**A search among films with (11-20) faces that contain nitrogen for a chosen band gap**

Which of 11 films with (11-20) faces that contain nitrogen has a band gap of 1.285 eV, within 0.060 eV? To find out, I calculated the band gap of the candidates one at a time with PBE in VASP 6.6.1.

Earlier calculations provide the mean nearest-neighbour distance for all of the candidates, which I list here.

```
candidate,crystal structure,film,mean nearest-neighbour distance (Å)
HfMoN2(11-20),P-6m2,7.4 Å,2.12
Hf4C3N(11-20),R-3m,4.9 Å,2.25
VN(11-20),P6_3/mmc,5.5 Å,1.92
ZnSiN2(11-20),R-3m,5.7 Å,1.84
TiHgN2(11-20),P3m1,5.1 Å,1.90
GaAlN2(11-20),–,"8 Å, Ga at the surface",1.87
In2AsN(11-20),P3m1,7.9 Å,2.26
GaInN2(11-20),R3m,10.2 Å,1.98
Al3B3AsN5(11-20),–,"9 Å, As at the surface",1.65
TaNbCN(11-20),P3m1,7.5 Å,2.14
NbMoCN(11-20),P3m1,5.9 Å,2.07
```

Earlier results for films with (11-20) faces that contain nitrogen show that those with a larger mean nearest-neighbour distance mostly have a smaller band gap. I used this to guide the choice of candidates.

1. I began with GaAlN2(11-20), whose band gap came out as 2.036 eV.
2. To bring the value down, the next crystal needed a larger mean nearest-neighbour distance. I took NbMoCN(11-20), with 2.07 Å, and the result was 0.000 eV.
3. A straight line through the last two results puts the target at a mean nearest-neighbour distance of about 1.94 Å. Of the candidates left, VN(11-20) comes nearest, at 1.92 Å, and it gave 0.000 eV.
4. To bring the value up, the next crystal needed a smaller mean nearest-neighbour distance. I took TiHgN2(11-20), with 1.90 Å, and the result was 1.307 eV.

That result identifies the crystal I was looking for, and no further candidates were examined.